This workflow searches 12 crystals of space group P-4m2 for a minimum optical phonon frequency of 18.1 cm⁻¹, accepting results within 4.0 cm⁻¹. Each candidate is calculated in turn with PET-MAD-S 1.6 in UPET 0.3.1. For all candidates, the mean atomic mass is available in advance:

```
candidate,mean atomic mass (u)
HgCdTe2,142.05
GaAlAs2,61.64
Hf2NiPtGe2,126.00
MgCdTe2,97.98
GaAlSb2,85.06
CsZrCuN2,63.14
GaAlN2,31.18
Al3Ga3Cd2,64.37
ZnPbTe2,131.94
GaInAs2,83.60
GaAlP2,39.66
Ca3Hf3Ge2C2,82.50
```

For crystals of space group P-4m2, earlier calculations indicate that a lower minimum optical phonon frequency mostly accompanies a higher mean atomic mass. The candidates are ranked accordingly.

1. We begin with GaAlAs2, which gives 91.6 cm⁻¹.
2. As the value exceeds the target, a crystal with a higher mean atomic mass is chosen next. This is MgCdTe2, at 97.98 u, and the result is 42.4 cm⁻¹.
3. Drawing a straight line through the two most recent results points to a mean atomic mass near 115.93 u. We therefore try Hf2NiPtGe2 (126.00 u) and obtain 97.8 cm⁻¹.
4. Against the rule of thumb, Hf2NiPtGe2 takes the value further from the target. Clearly the mean atomic mass is not all that matters, and the search goes on. As the value exceeds the target, a crystal with a higher mean atomic mass is chosen next. This is HgCdTe2, at 142.05 u, and the result is 19.1 cm⁻¹.

The value is close enough to 18.1 cm⁻¹, so this is the crystal required.